Crystals of space group P3: looking for a chosen formation energy

Which of 14 crystals of space group P3 has a formation energy of −0.960 eV/atom, within 0.080 eV/atom? We calculate the formation energy one candidate at a time with r2SCAN in GPAW.

Below is the mean atomic mass for all candidates, known before the search starts.

```
candidate,mean atomic mass (u)
Ta2VN3,75.81
Ta2RuN3,84.17
Ta2WN3,97.96
Ta3Mo3C2N,96.53
Ta3Nb3CN2,95.73
Si2GeSnTe8,105.69
Hf3Ta3C2N,124.04
Si3CO8,18.69
Mg6Te4SeS,63.94
Ta2NbN3,82.80
TiSi3O8,21.68
ZnSiCl6,38.27
ZrHf2W3N6,90.31
Ta3W3C2N,125.82
```

In earlier results for crystals of space group P3, the ones whose mean atomic mass is higher mostly have a formation energy that is higher, so the mean atomic mass is a useful guide here.

We start with Hf3Ta3C2N, which gives a formation energy of −0.828 eV/atom. Being too high, this points towards a lower mean atomic mass. The candidate Ta2WN3, with a mean atomic mass of 97.96 u, gives −0.952 eV/atom. That matches the target of −0.960 eV/atom, and the search ends after two runs.